The aim is to find the pressure at which CaIrS2O (Cmcm) has a density of 6.811 g/cm³, to within 0.030 g/cm³. The runs use r2SCAN in VASP. The settings available for the runs are 0, 2.5, 5, 7.5 and 10 GPa, and no others.

We start at 2.5 GPa and get 6.529 g/cm³.

Because pressure raises the density and the current value is too low, the next setting to try is 7.5 GPa. This yields 6.823 g/cm³.

With 6.823 g/cm³ at 7.5 GPa, the target is met. In total we needed two runs.

If exactly 6.811 g/cm³ were needed, interpolation between the runs points to about 7.30 GPa.